### Matching a prescribed minimum direct gap within a set of crystals of three elements

One at a time, 13 crystals of three elements are calculated with r2SCANh in the unnamed plane-wave code until one gives a minimum direct gap of 6.7 eV within 0.2 eV. Crystal structures were relaxed beforehand with r2SCAN. Below, the candidates are listed with their known mean atomic mass.

```
candidate,structure,mean atomic mass (u)
SrHfO3,Pnma,63
BaTiO3,cubic perovskite,47
ScGa5N6,P3m1,40
Zn2TeSe,I-42d,84
TaVO5,P2_1/m,45
K2TiF6,P-3m1,27
MgHfO3,R3c,50
Sc2GeTe,I-42d,73
InAlN2,P-4m2,42
Zn2HgTe3,P1,119
ZnSnSb2,I-42d,107
YIn4N5,C2/m,62
AlAgO2,R-3m,42
```

For crystals of three elements, earlier results show that a higher mean atomic mass mostly goes with a smaller minimum direct gap. This trend guides the choice of the next candidate.

1. The first candidate, BaTiO3, gives a minimum direct gap of 3.1 eV.
2. Next is K2TiF6, whose mean atomic mass of 27 u is lower. Its result is 6.6 eV.

This identifies the crystal sought, which concludes the search.